Search for a target maximum zone-centre phonon frequency without LO shift among elemental crystals

Among 8 elemental crystals, the one with a maximum zone-centre phonon frequency without LO shift of 157.49 cm⁻¹, within 7.00 cm⁻¹, is sought. Candidates are calculated one after another with AM05, using SIESTA 5.4.2. For each candidate, the volume per atom has been determined in earlier calculations:

```
candidate  structure  volume per atom (Å³)
Si           diamond                 20.25
Rh          P6_3/mmc                 13.53
Ge          P6_3/mmc                 23.50
Cu          P6_3/mmc                 11.16
Y                hcp                 31.62
Lu               hcp                 27.60
Te            P3_221                 33.34
Tl               hcp                 29.64
```

Previous results for elemental crystals show volume per atom and maximum zone-centre phonon frequency without LO shift varying in opposite directions in most cases, those with a larger volume per atom having a lower maximum zone-centre phonon frequency without LO shift. This was used to direct the search.

The first calculation, for Si, yields a maximum zone-centre phonon frequency without LO shift of 519.31 cm⁻¹.

To lower the result, a candidate with a larger volume per atom is selected: Te (33.34 Å³), giving 129.75 cm⁻¹.

By a straight line through the last two points, the target corresponds to a volume per atom of about 32.41 Å³. Y, with 31.62 Å³, is the closest of the remaining crystals and gives 152.94 cm⁻¹.

This crystal is therefore the one sought.